We want the biaxial strain in the (001) plane at which AlIn5As4P2 (Pm) has a volume per atom of 25.600 Å³, to within 0.040 Å³, and we find it with PET-MAD-S 1.6 calculations in UPET. The possible settings are -2.4, -1.6, -0.8 and 0 %. Runs at other values are not an option.

We start at 0 % and get 26.496 Å³. Physics gives a clear hint here, since stretching a crystal usually gives it more volume. As the value so far is too high, the next step is -1.6 %, which yields 25.904 Å³.

The linear estimate from the last two runs is about -2.42 %. The nearest setting to that is -2.4 %, and the run there gives 25.608 Å³. That is close enough, and the search ends.